# The defect formation energy of point defects in crystals that contain aluminium and the search for a wanted value

The target is a defect formation energy of 1.2 eV, with a tolerance of 0.2 eV, and the candidates are 12 point defects in crystals that contain aluminium. Their defect formation energy is calculated one by one with LDA in GPAW 26.7.0.

Earlier calculations give the maximum shift of a host atom for each candidate, as shown in the following table.

| candidate | crystal structure | defect | max. shift of a host atom (Å) |
|---|---|---|---|
| TiAlWC | P-3m1 | W vacancy, cell of 31 atoms | 0.091 |
| AlGa3Sb2As2 | P3m1 | Sb vacancy (site 2 of 2), cell of 31 atoms | 0.544 |
| AlGa3Sb4 | R3m | Sb vacancy (site 3 of 4), cell of 31 atoms | 0.930 |
| Al3Ga4As7 | Cm | As vacancy (site 7 of 7), cell of 27 atoms | 0.595 |
| TiNbAlC | P-3m1 | Al interstitial, cell of 33 atoms | 0.867 |
| Al2GaP3 | P3m1 | P vacancy (next to 4 Al), cell of 23 atoms | 0.385 |
| TiNbAl6 | C2/m | H interstitial, cell of 25 atoms | 0.083 |
| Al4Ga2As3P3 | Pm | Ga-on-Al antisite (site 1 of 4), cell of 24 atoms | 0.010 |
| Al2CoCu | P4/mmm | Co-on-Al antisite, cell of 32 atoms | 0.079 |
| Al2GaAs3 | P3m1 | As-on-Al antisite (site 2 of 2), cell of 24 atoms | 0.121 |
| AlAs | wurtzite | Al interstitial, cell of 49 atoms | 0.107 |
| Al2AsP | P-4m2 | Li interstitial, cell of 65 atoms | 0.077 |

Earlier results for point defects in crystals that contain aluminium indicate that a larger maximum shift of a host atom mostly goes together with a higher defect formation energy. The choice of candidates was based on this. The first calculation is made for the As-on-Al antisite in Al2GaAs3 and gives 2.3 eV. With the result too high, the Ga-on-Al antisite in Al4Ga2As3P3 is chosen next for its smaller maximum shift of a host atom of 0.010 Å. It gives 0.4 eV. A straight line through the last two results puts the target at a maximum shift of a host atom of about 0.057 Å. Of the remaining candidates, the Li interstitial in Al2AsP comes nearest, with 0.077 Å, and it gives 0.0 eV. For the Li interstitial in Al2AsP, the value moved away from the target rather than towards it. The maximum shift of a host atom therefore does not determine the outcome on its own, and the search goes on. Since the result lies below the target, the next candidate should have a larger maximum shift of a host atom. This is the Al interstitial in AlAs, with 0.107 Å, and its calculation gives 3.8 eV. As this is above the target, the next candidate is the H interstitial in TiNbAl6, whose maximum shift of a host atom of 0.083 Å is smaller. Its calculation yields 0.0 eV. With the result too low, the W vacancy in TiAlWC is chosen next for its larger maximum shift of a host atom of 0.091 Å. It gives 1.1 eV. With this result the search is complete: this crystal is the one that was looked for, and it took six runs to find it.